This search looks for the strain along [1-100] under uniaxial stress that brings the uniaxial stress of MgZnO2 (R-3m) to 3.88 GPa, to within 0.50 GPa, using rigid-ion Morse in LAMMPS. Runs are available at -2, -1, +1 and +2 % and at no other settings.

Starting at -1 %, the calculation returns -2.78 GPa. So far the result is too low. Physics offers a guide here: more stretching needs more tensile stress. Following that hint, the next run uses +2 % and yields 5.13 GPa. Since the results at -1 % and +2 % bracket the target, the search moves to +1 %, in between them, and obtains 2.65 GPa. In the end no setting hits the mark. The neighbouring settings +1 % and +2 % give results that bracket the target of 3.88 GPa, yet neither falls within the tolerance. The closer of the two is +1 %, at 2.65 GPa, and a straight line between the two results would reach the target at roughly +1.5 %.

The table below lists every run described above, in the order in which it was carried out.

| strain (%) | uniaxial stress (GPa) |
|---|---|
| -1 | -2.78 |
| 2 | 5.13 |
| 1 | 2.65 |